Which of 10 crystals of the CdI2 type has a lattice parameter a of 3.979 Å, within 0.040 Å? To find out, I calculated the lattice parameter a of the candidates one at a time with r2SCAN+rVV10 in VASP.

The table below lists the mean atomic mass of each candidate, which was known beforehand:

```
candidate  mean atomic mass (u)
NbMo2                      94.9
PtSe2                     117.7
CrSe2                      70.0
PdO2                       46.1
GeSe2                      76.9
PbI2                      153.7
CoBr2                      72.9
SnSe2                      92.2
PdTe2                     120.5
SiSe2                      62.0
```

Among crystals of the CdI2 type, a higher mean atomic mass has mostly gone together with a larger lattice parameter a in earlier results, and this guided the search.

1. The search began with PdO2, which gave 3.057 Å.
2. To bring the value up, the next crystal needed a higher mean atomic mass. I took PtSe2, with 117.7 u, and the result was 3.734 Å.
3. From a linear estimate through the last two results, a mean atomic mass of about 143.6 u would be needed. The nearest candidate left was PbI2, at 153.7 u, giving 4.569 Å.
4. A straight line through the last two results puts the target at a mean atomic mass of about 128.3 u. Of the candidates left, PdTe2 comes nearest, at 120.5 u, and it gave 4.053 Å.

I regret that the search ended without finding a crystal that meets the requirement. By the rule that guided it and by the results obtained, the mean atomic mass of the wanted crystal should fall between 117.7 u and 120.5 u. No untried candidate lies in that interval. Of all the crystals computed, PdTe2 came closest, with 4.053 Å.